Setting the density of WSi2 (I4/mmm) through the choice of pressure

Using SevenNet 0.13.0 with SevenNet-0, we change the pressure for WSi2 (I4/mmm) until its density lies within 0.030 g/cm³ of 9.864 g/cm³. Calculations are limited to the settings 0, 4, 8, 12 and 16 GPa.

We start at 0 GPa and obtain 9.695 g/cm³. So far the result is too low, and pressure raises the density. The search therefore moves to 4 GPa and obtains 9.874 g/cm³.

The result is close enough to 9.864 g/cm³, and the search ends here. Between the runs, interpolation gives about 3.78 GPa for a value of exactly 9.864 g/cm³.